The goal here is to find, among 10 crystals that contain titanium, one with a linear thermal expansion coefficient at 300 K of 4.76 ×10⁻⁶/K, within 0.10 ×10⁻⁶/K. Candidates were calculated one after another with PBEsol in VASP.

The table lists the Debye temperature of the candidates, as obtained in earlier calculations.

| candidate | structure | elastic Debye temperature (K) |
|---|---|---|
| Zr2TiB6 | R-3m | 1007.1 |
| Ti2NbCN2 | I4mm | 858.4 |
| TiB2 | P6/mmm | 1230.5 |
| Ti4C3N | Pm-3m | 977.5 |
| TiTaN2 | P-3m1 | 689.2 |
| TiInN2 | P4/mmm | 579.2 |
| TiSi3O8 | Cmmm | 1032.9 |
| HfTiNi2Sn2 | P-4m2 | 372.6 |
| Zr3TiNi4Sn4 | P-43m | 395.8 |
| TiBeSi | P6_3/mmc | 762.0 |

The choice is guided by earlier results for crystals that contain titanium. In these, crystals with a higher Debye temperature mostly have a smaller linear thermal expansion coefficient at 300 K.

The first candidate is Zr3TiNi4Sn4, whose linear thermal expansion coefficient at 300 K comes out at 8.24 ×10⁻⁶/K. Above the target, so the search turns to a higher Debye temperature. For Ti2NbCN2, with a Debye temperature of 858.4 K, the result is 6.07 ×10⁻⁶/K. A straight-line estimate through the last two results lands at a Debye temperature of about 1137.7 K. Since TiB2, at 1230.5 K, is closest among the rest, it was run next and gave 4.63 ×10⁻⁶/K. The result lies below the target. We therefore moved to a lower Debye temperature and tried Zr2TiB6 (1007.1 K), which gives 4.73 ×10⁻⁶/K. This crystal meets the target of 4.76 ×10⁻⁶/K and is the one we wanted. The search took four runs.